## Selection of sheets that contain sulfur by electron affinity

The question addressed here is which of 10 sheets that contain sulfur has an electron affinity of 5.62 eV, within 0.08 eV. The electron affinity is calculated for one candidate at a time with r2SCAN+D3(BJ) in GPAW. The table below lists the band gap of every candidate, taken from earlier calculations.

| candidate | form | band gap (eV) |
|---|---|---|
| Ga2SeS | single layer | 2.690 |
| Zr2Hf3S10 | single layer | 1.551 |
| TiZnAs2S8 | 2 layers | 0.615 |
| Hf3SeS5 | 2 layers | 1.441 |
| Zr2HfSnS8 | 2 layers | 1.260 |
| NbSeSBr2 | 2 layers | 1.347 |
| W3MoS8 | single layer | 1.884 |
| SnS2 | 3 layers | 1.802 |
| ZnPS3 | single layer | 2.717 |
| InS | 2 layers | 1.881 |

In sheets that contain sulfur, a larger band gap has usually been associated with a smaller electron affinity. This observation, limited to sheets that contain sulfur, guides the order in which candidates are examined.

1. The first candidate is ZnPS3, and its electron affinity comes out at 3.61 eV.
2. This result is too low, so a crystal with a smaller band gap is taken next: Zr2HfSnS8, whose band gap is 1.260 eV. It gives 5.59 eV.

With this value the search is complete, as this crystal meets the requirement.